## Search for a target bulk modulus among crystals that contain germanium

I was looking for one among 11 crystals that contain germanium with a bulk modulus of 183 GPa, to within 6 GPa. Each candidate was calculated in turn in UPET using PET-MAD-S 1.6+D3(BJ). The table below lists the volume per atom of each candidate, taken from earlier calculations.

```
candidate,volume per atom (Å³)
Si3Ge3N8 (R-3m),8.9
InGeTe3 (R-3),31.0
GeC (P6_3mc),11.8
GaTlGe2Te2 (R3m),29.6
HfGeSeS3 (P3m1),21.8
Zr2Zn4SiGeN8 (P1),12.0
GeC (wurtzite),11.8
GeSnS4 (P2/m),21.3
GeSn2Se3S3 (P31m),23.5
GeSnTe4 (I-4),35.0
GeSn2N4 (P2_1/m),15.1
```

Among crystals that contain germanium, earlier results showed volume per atom and bulk modulus mostly moving in opposite directions: a larger volume per atom usually meant a lower bulk modulus. This guided the choice. First I calculated GeSn2Se3S3. Its bulk modulus was 36 GPa. Too low, so I moved to a smaller volume per atom and tried Si3Ge3N8, whose volume per atom is 8.9 Å³. The result was 275 GPa. A straight line through the last two results put the target at a volume per atom of about 14.5 Å³. Of the crystals left, GeSn2N4 came nearest (15.1 Å³), and it gave 140 GPa. The last two points, on a straight line, pointed to a volume per atom of about 13.1 Å³. Among the remaining crystals, Zr2Zn4SiGeN8 with 12.0 Å³ was closest. It gave 169 GPa. That was too low, so I took a crystal with a smaller volume per atom next: GeC (P6_3mc), with a volume per atom of 11.8 Å³. It gave 184 GPa. The result was within the tolerance, so the search among the crystals ended here after five runs.